# The effective hole mass of GaS (R-3m) as a function of biaxial strain in the (0001) plane

At which biaxial strain in the (0001) plane the effective hole mass of GaS (R-3m) reaches 0.33 mₑ, within 0.01 mₑ, is determined below by a series of LDA calculations in the unnamed code. The available runs are restricted to the settings -2.4, -1.2, 0, +1.2 and +2.4 %.

Starting at 0 %, the calculation returns 0.36 mₑ. The value is too high, but one run alone does not indicate the direction of change, so a second run follows at -1.2 %, giving 0.38 mₑ. Since the last step increased the distance to the target, the setting is changed to +1.2 %, on the opposite side. The result is 0.33 mₑ. The result agrees with the target of 0.33 mₑ within the tolerance, so no further run is needed.